Which of the crystals that contain scandium has the wanted density

This part records a search among 13 crystals that contain scandium for a density of 6.38 g/cm³, within 0.10 g/cm³. Each candidate was calculated on its own with LDA in GPAW.

I already had the mean atomic mass of each candidate. The list follows.

| candidate | mean atomic mass (u) |
|---|---|
| Ca2ScTaO6 (P4/mmm) | 40 |
| La2YScO6 (P4/mmm) | 51 |
| ScIn3Te4 (I-42m) | 112 |
| ScNi2Si2 (I4/mmm) | 44 |
| Sc2GeTe4 (I-4m2) | 96 |
| CaScGeH (P-6m2) | 40 |
| ScAlMgO4 (Imma) | 23 |
| YScN2 (P4/mmm) | 40 |
| ScGa3N4 (Cm) | 39 |
| ScAl4Ni3 (Im-3m) | 41 |
| ScNbSiGeO8 (I-4m2) | 31 |
| ScSbTeSe2 (R3m) | 90 |
| Sc2SbAs (P4/mmm) | 72 |

Among crystals that contain scandium, the earlier calculations mostly pair a higher mean atomic mass with a higher density. I applied this rule only to crystals that contain scandium when choosing the next candidate.

I started with ScAlMgO4, whose density came out as 3.66 g/cm³. The result was below the target, so the next run was ScIn3Te4, with its higher mean atomic mass of 112 u. It gave 6.42 g/cm³. The value is close enough to 6.38 g/cm³, so this crystal is the one I wanted, found after two runs.